Using r2SCANh in the unnamed code, we calculate the band gap of 13 crystals of three elements one by one until one comes within 0.10 eV of 2.72 eV. All geometries were relaxed with PBE beforehand.

Here are the candidates with their known mean atomic mass:

```
candidate  structure  mean atomic mass (u)
GaAlSb2           Cm                  85.1
ScGaN2          R-3m                  35.7
CsNaTe        P4/nmm                  94.5
TaAlO4        Cmc2_1                  45.3
GaInAs2          R3m                  83.6
PbTiO3          I4/m                  60.6
Zn4SeS3         P3m1                  54.6
Cd4SeS3         P3m1                  78.1
ZnSnO3          Pnma                  46.4
ScInN2            C2                  46.9
ZnSnO3           R3c                  46.4
PbZrO3          I4/m                  69.3
PdSeS         Pca2_1                  72.5
```

For crystals of three elements, earlier results suggest that the mean atomic mass and the band gap tend to move in opposite directions: a higher mean atomic mass mostly means a smaller band gap. That guides which candidate to try.

Our first calculation is for PdSeS. The result is 1.40 eV. That is too low, so we pick a crystal with a lower mean atomic mass next: Zn4SeS3, whose mean atomic mass is 54.6 u. It gives 2.65 eV. So this crystal matches within the tolerance, and the search stops here.